Screening sheets that contain selenium by electron affinity

We search among 11 sheets that contain selenium for one with an electron affinity of 3.86 eV within 0.05 eV, computing one candidate at a time with HSE06 in VASP 6.6.1. A relaxation with PBE+D3(BJ) precedes these calculations and fixes the structures. Earlier calculations give the band gap for every candidate, as the following table shows.

```
candidate                       form  band gap (eV)
Bi2Te2Se        parallel, Te over Te            1.1
ZrSn3Se8                    2 layers            0.9
InSe         turned 180°, Se over In            1.8
Bi4Te3Se3               single layer            1.4
MoSe2                       2 layers            1.6
Al2SeS                  single layer            2.9
Bi3SbTe3Se3                 2 layers            0.7
MoTeSe                  single layer            1.9
LiHf2CuSe5              single layer            1.2
Bi2TeSe2                    2 layers            0.9
ZrHfSe4                     4 layers            0.9
```

Among sheets that contain selenium, a larger band gap has mostly gone together with a smaller electron affinity in earlier results, and the search makes use of this. We begin with MoTeSe and find 3.50 eV. To raise the result, we pick MoSe2, whose band gap is smaller at 1.6 eV. The calculation gives 3.83 eV. This crystal matches the target of 3.86 eV, and the search stops after two runs.